Identification of a crystal of prescribed effective electron mass among crystals of space group Immm

Among 13 crystals of space group Immm, the one with an effective electron mass of 1.17 mₑ, within 0.04 mₑ, was sought. The effective electron mass was calculated for one candidate at a time with r2SCAN in VASP. For each candidate, the minimum direct gap is known from previous calculations and is shown in the table below.

| candidate | minimum direct gap (eV) |
|---|---|
| Lu2TaNbO8 | 2.838 |
| Zr4HfO10 | 4.023 |
| Mg5Zn2Se7 | 1.042 |
| AlIn2N3 | 1.719 |
| Mg5Zn2S7 | 1.735 |
| Sc2Al2InN5 | 2.029 |
| MgPb2S3 | 1.631 |
| TiSi2GeO8 | 2.143 |
| CaS2 | 1.977 |
| Hf2GeO6 | 1.637 |
| Sr3As2 | 0.511 |
| Zr3SiO8 | 3.042 |
| Mg5Zn2O7 | 3.548 |

For crystals of space group Immm, earlier results indicate that the effective electron mass is mostly larger where the minimum direct gap is larger. This was taken into account when the candidates were chosen.

1. The first candidate is Zr3SiO8, whose effective electron mass was calculated as 1.32 mₑ.
2. Too high a result led to the choice of a crystal with a smaller minimum direct gap, namely TiSi2GeO8 (2.143 eV), which yielded 1.15 mₑ.

The result matches the target of 1.17 mₑ, and the search among the crystals was ended.